This search goes through 10 crystals of space group Imm2 to find one with a density of 8.21 g/cm³, within 0.20 g/cm³. The density is calculated with rev-vdW-DF2 in VASP 6.6.1, one candidate at a time.

The mean atomic mass of each candidate is already known, as listed in the table below.

```
candidate  mean atomic mass (u)
WSeS                      98.29
TiSi2C3                   23.34
TaMo3S8                   60.44
Mo2SeS3                   61.18
Sn2Te3Se                 116.53
WMoSn2Se8                 95.75
Al3B5Sb8                  69.32
Al3B5N8                   15.44
GaB7N8                    16.09
AlGaB2P4                  30.28
```

What do earlier results for crystals of space group Imm2 tell us? Mostly, a higher mean atomic mass goes together with a higher density, and we will let this guide the choice.

As a first try, TaMo3S8 gives 5.53 g/cm³.

Because the result is too low, we choose WSeS, whose mean atomic mass of 98.29 u is higher. Its result is 8.45 g/cm³.

From the last two results, a linear estimate points to a mean atomic mass of roughly 95.18 u. We try WMoSn2Se8, whose mean atomic mass of 95.75 u is nearest, and obtain 6.90 g/cm³.

So far the search has not found a match. From the results and the rule that guided the search, the crystal we want should have a mean atomic mass between 95.75 u and 98.29 u, yet none of the remaining candidates falls in that range. The closest result came from WSeS, with 8.45 g/cm³.